Formation energy as a selection criterion for crystals of space group C222

Which of 12 crystals of space group C222 has a formation energy of -0.54 eV/atom, within 0.02 eV/atom? The formation energy is calculated for one candidate at a time with PET-OMAD-S in UPET 0.3.1. Each candidate's mean atomic mass, known beforehand, is given in the table below.

| candidate | mean atomic mass (u) |
|---|---|
| W2MoSi6 | 70.24 |
| Mg3Cu2Ag3 | 65.45 |
| Ta2NbGe6 | 98.95 |
| HfW2Si6 | 79.41 |
| PdPtSn8 | 125.12 |
| Zn5TeSeS3 | 62.97 |
| ZnPdPb8 | 182.94 |
| Ti2WMoSi8 | 50.02 |
| Al8Cu3Pt | 50.13 |
| AuPdSb8 | 127.75 |
| CdHgAs2P2 | 87.47 |
| HfV2Si6 | 49.88 |

For crystals of space group C222, earlier calculations indicate that the formation energy is mostly higher where the mean atomic mass is higher. The selection of candidates follows this trend.

Starting with AuPdSb8, one obtains 0.01 eV/atom. The value lies above the target, so HfV2Si6, whose mean atomic mass of 49.88 u is lower, is calculated next, giving -0.54 eV/atom. With the target of -0.54 eV/atom met within the tolerance, the search ends here, after two runs, with this crystal.